## Matching a bulk modulus within crystals that contain aluminium

Among 10 crystals that contain aluminium, one with a bulk modulus of 72.1 GPa (tolerance 6.0 GPa) is wanted. Candidates are calculated singly with PET-OMAD-S in UPET 0.3.1.

Previous calculations provide the formation energy of every candidate, as listed below.

| candidate | formation energy (eV/atom) |
|---|---|
| Al2GaInB2Sb6 (C2) | 0.198 |
| AlGaIn2Sb2As2 (Cm) | -0.155 |
| Al2Ga5Sb3As4 (R3m) | -0.217 |
| AlIn2Sb2As (I-4m2) | -0.121 |
| Al3Rh (Cu3Au type) | -0.495 |
| AlPt5P (P4/mmm) | -0.639 |
| Ti2Al2RhRu3 (P4/mmm) | -0.776 |
| Al4SbAs2P (R3m) | -0.350 |
| AlGa3InAs5 (Cm) | -0.302 |
| AlB5Sb6 (P3m1) | 0.366 |

Among crystals that contain aluminium, a higher formation energy has mostly gone with a lower bulk modulus in earlier results. The search uses this to pick candidates.

The first candidate is AlGaIn2Sb2As2, with a bulk modulus of 50.8 GPa. Since the value is too low, we choose AlGa3InAs5, whose formation energy is lower at -0.302 eV/atom. The result is 61.1 GPa. From a linear estimate, the target lies at a formation energy of about -0.459 eV/atom. Among the candidates left, Al3Rh is closest with -0.495 eV/atom, giving 136.4 GPa. A straight line through the last two results puts the target at a formation energy of about -0.330 eV/atom. Of the remaining candidates, Al4SbAs2P comes nearest (-0.350 eV/atom) and gives 65.3 GPa. The search was aimed at 72.1 GPa and is now closed without a result. Going by the results and the rule used to pick candidates, the formation energy should lie between -0.495 eV/atom and -0.350 eV/atom. No untried candidate sits in that interval. The best approach came from Al4SbAs2P, with 65.3 GPa.